Using HSE06+D3(BJ) in the unnamed code, we calculate the density of C4S3N5 (P-1) at several settings of the pressure, looking for the one that gives 2.41 g/cm³ within 0.02 g/cm³. Runs are available at 0, 1, 2 and 4 GPa and at no other settings.

We start at 0 GPa and get 2.19 g/cm³.

It helps to recall that pressure raises the density. With the value too low, this points us toward 2 GPa, which gives 2.41 g/cm³. That is within the tolerance, and no further runs are needed.